We have 9 crystals of space group P-43m that contain phosphorus. We want one with a transverse speed of sound of 2.62 km/s, give or take 0.04 km/s. Each candidate is calculated in turn, using SevenNet-0 in SevenNet.

We already know the mean atomic mass for every candidate. Here it is:

```
candidate,mean atomic mass (u)
GaIn3P4,67
Al4AsP3,34
Ga4PN3,44
Ga3BP4,43
GaB3P4,28
Ga4Sb3P,84
Ga4As3P,67
Al3InP4,40
AlIn3P4,62
```

We can use a trend seen in crystals of space group P-43m that contain phosphorus. Those with a higher mean atomic mass mostly have a lower transverse speed of sound. We start with Ga4PN3. The result is 2.82 km/s. Too high, so the next pick has a higher mean atomic mass. That is AlIn3P4, at 62 u, and it comes out at 2.63 km/s. We have found the crystal we were looking for. The search is over.